For Ta2VC3 (Immm), the biaxial strain in the (100) plane yielding a density of 12.542 g/cm³ to within 0.030 g/cm³ is sought. LDA calculations with GPAW 26.7.0 are used for this purpose. Calculations were restricted to -1.5, -0.75, 0, +0.75 and +1.5 %.

The first run, at −0.75 %, gives 12.426 g/cm³.

The current value was too low. Given that stretching a crystal usually lowers its density, a run at −1.5 % was carried out, and 12.556 g/cm³ was found. With this value, the target of 12.542 g/cm³ is reached within the tolerance after two runs, and the search was stopped.